At which biaxial strain in the (001) plane does the volume per atom of ZnCdTe2 (Cm) reach 30.0 Å³, within 0.1 Å³? This is determined by calculations with PBEsol in VASP. No settings other than -3, -1.5, 0, +1.5 and +3 % were considered in the calculations.

At 0 %, the first run yields 31.0 Å³. The next run used -3 %, which gave 30.0 Å³. This setting was chosen on the side indicated by physics, since stretching a crystal usually gives it more volume and the preceding value was too high. This value lies within the tolerance, so the search was concluded after two runs.